Which of the crystals that contain molybdenum has the shear modulus we want

The question is which of 14 crystals that contain molybdenum has a shear modulus of 53.93 GPa, within 4.00 GPa. I calculated the shear modulus for one candidate at a time, with SevenNet-0 in SevenNet. From earlier calculations we have the formation energy for each candidate:

\begin{tabular}{lrr}
\hline
candidate & structure & formation energy (eV/atom) \\
\hline
Ta3WMo2 & P4/mmm & -0.26 \\
W5MoSi3C3 & P31m & -0.19 \\
Nb2V3Mo & R-3m & -0.09 \\
CoNiMo2 & Pmmm & -0.02 \\
TiTaW2Mo4 & R-3m & -0.25 \\
Ti3Mo2 & R-3m & -0.32 \\
TaW2Mo2 & I4/mmm & -0.13 \\
TaPt6Mo & P-6m2 & -0.54 \\
NbMoSiC & P-6m2 & -0.47 \\
ReW2Mo & Ama2 & -0.13 \\
W3Mo2Si10 & C2/m & -0.48 \\
CrMo5N6 & C2/m & -0.47 \\
Ti4MoCN4 & Imm2 & -1.33 \\
Co3Ru3WMo & P-6m2 & -0.04 \\
\hline
\end{tabular}

Among crystals that contain molybdenum, a higher formation energy mostly goes with a lower shear modulus. That is what earlier results show. It guided my choice here.

The search began with TaW2Mo2. That gives 26.12 GPa. That is too low. So the next candidate has a lower formation energy: NbMoSiC, at -0.47 eV/atom. It gives 56.14 GPa. That settles it, after two runs in total.